Using PET-OMAD-S in UPET, we calculate the in-plane stress of TiRu2W (P4/mmm) at several settings of the biaxial strain in the (001) plane, looking for the one that gives 3.9 GPa within 0.9 GPa. Runs are available at -3, -1.5, +1.5 and +3 % and at no other settings.

A first calculation at −1.5 % yields −5.0 GPa.

Our current value is too low. Because more stretching needs more tensile stress, the next run uses +3 %, and the result is 7.8 GPa.

The straight line through our last two points crosses the target near +1.6 %. Running at +1.5 %, the closest setting, gives 4.5 GPa.

We are now close enough to the target of 3.9 GPa, and the search is complete after three runs.